### Crystals of space group P6_3mc that contain sulfur: search for a crystal with the required minimum direct gap

Among 15 crystals of space group P6_3mc that contain sulfur, a crystal with a minimum direct gap of 3.746 eV (tolerance 0.100 eV) was sought. Each candidate was calculated in turn with HSE06@PBE in GPAW. Before these calculations, all structures were relaxed with PBEsol.

Known values of the mean atomic mass for the candidates are tabulated below.

<table>
<tr><th>candidate</th><th>mean atomic mass (u)</th></tr>
<tr><td>BeHgS2</td><td>68.4</td></tr>
<tr><td>MgS</td><td>28.2</td></tr>
<tr><td>CdS</td><td>72.2</td></tr>
<tr><td>CdZnS2</td><td>60.5</td></tr>
<tr><td>Mg2SeS</td><td>39.9</td></tr>
<tr><td>Cd4HgS5</td><td>81.1</td></tr>
<tr><td>K6ZnS4</td><td>38.9</td></tr>
<tr><td>Zn2SeS</td><td>60.4</td></tr>
<tr><td>Cd2SeS</td><td>84.0</td></tr>
<tr><td>ZnS</td><td>48.7</td></tr>
<tr><td>MgHgS2</td><td>72.3</td></tr>
<tr><td>CdHgS2</td><td>94.3</td></tr>
<tr><td>ZnHgS2</td><td>82.5</td></tr>
<tr><td>ZnBeS2</td><td>34.6</td></tr>
<tr><td>ZnPbS2</td><td>84.2</td></tr>
</table>

The candidates were ordered using a trend found in earlier results for crystals of space group P6_3mc that contain sulfur: those with a higher mean atomic mass mostly had a smaller minimum direct gap. A first calculation for ZnPbS2 returned 1.626 eV. Since the value fell short of the target, Mg2SeS was chosen for its lower mean atomic mass of 39.9 u. The result was 3.747 eV. The target of 3.746 eV was met by Mg2SeS, at 3.747 eV, after two runs.